### Which biaxial strain in the (110) plane gives GeS2 (I-42d) the wanted volume per atom

Runs with HISS in the unnamed plane-wave code determine at which biaxial strain in the (110) plane the volume per atom of GeS2 (I-42d) equals 24.6 Å³, within 0.1 Å³. The search is limited to the settings -1.2, 0, +1.2 and +2.4 %.

We start at 0 % and obtain 24.0 Å³. The current result is too low, and stretching a crystal usually gives it more volume. The next run therefore uses +1.2 % and yields 24.3 Å³. A straight line through the last two runs reaches the target at about +2.4 %. The nearest available setting is +2.4 %, which gives 24.6 Å³. The result matches the target of 24.6 Å³ within the tolerance, and the search stops after three runs.